Finding the biaxial strain in the (001) plane that gives Si2GeC (P-4m2) a desired volume per atom

At which biaxial strain in the (001) plane does the volume per atom of Si2GeC (P-4m2) come to 15.087 Å³, within 0.040 Å³? We settle this by calculations with PBE+D3(BJ) in CP2K 2026.2. Calculations are available only at the following settings: -2, -1, 0, +1 and +2 %.

We begin at -2 % and obtain 14.572 Å³.
With the result too low, we can rely on a simple physical fact: stretching a crystal usually gives it more volume. The setting that this suggests next is -1 %, and it gives 14.732 Å³.
Following a straight line through the previous two results leads to about +1.2 %, so the next run is at +1 %. It gives 15.113 Å³.
Since this agrees with 15.087 Å³ within the tolerance, the search is complete after three runs.